Matching a wanted band gap within crystals of space group Cm that contain phosphorus

We search 11 crystals of space group Cm that contain phosphorus for a band gap of 1.10 eV, within 0.05 eV, running PBEsol in GPAW 26.7.0 on a single candidate at each step. All calculations use structures relaxed beforehand with r2SCAN. The following table gives the mean atomic mass of the candidates, known before the search.

```
candidate     mean atomic mass (u)
B2AsP                         31.9
In5As4P                       90.5
Al5As4P                       46.6
Al3Ga2P5                      37.5
AlIn3P4                       61.9
Al6Sb3AsP2                    55.3
GaIn3P4                       67.3
In2CdSnAs3P                   89.6
Al3Sb2P                       59.2
AlGaIn4As3P3                  72.8
Ga5As4P                       67.9
```

Earlier results for crystals of space group Cm that contain phosphorus show that those with a higher mean atomic mass mostly have a smaller band gap. This guides the choice of the next candidate.

The first candidate is Al6Sb3AsP2, with a band gap of 0.56 eV. To bring the result up toward the target, we choose a lower mean atomic mass: B2AsP with 31.9 u, giving 1.07 eV. This crystal matches the target of 1.10 eV, so no further candidate is needed.